The lattice parameter b of Ga5As2P3 (R3m) depends on the share of P replaced by N. Target: 3.60 Å, tolerance 0.02 Å. Each run is a PET-OMat-S calculation in UPET 0.3.1. The run grid is fixed at 0, 33.3, 66.7, 83.3 and 100 %. Points between these settings cannot be run.

First run, at 100 %: 3.51 Å.

Too low on the first run, which used an end setting. The remaining settings all lie on one side. Next: 83.3 %. Result: 3.60 Å.

This falls within the tolerance, and the search is done.